# Finding the strain along [001] under uniaxial stress that gives Zn2PbBi (Pm) a wanted transverse strain

For Zn2PbBi (Pm), we look for the strain along [001] under uniaxial stress that brings the transverse strain to -0.63 %, within 0.06 %. Each setting is calculated with PBE, using GPAW. The available settings are -1.6, -0.8, +0.8 and +1.6 %. Runs at other values are not possible.

At +0.8 % the result is -0.32 %. The value so far is too high. Since a crystal that is stretched in one direction usually shrinks across it, the next setting should lie on the side that corrects this, so the next run uses +1.6 %. It gives -0.64 %. This is within the tolerance, so the search stops here. For exactly -0.63 %, interpolation between the runs suggests a setting of about +1.575 %.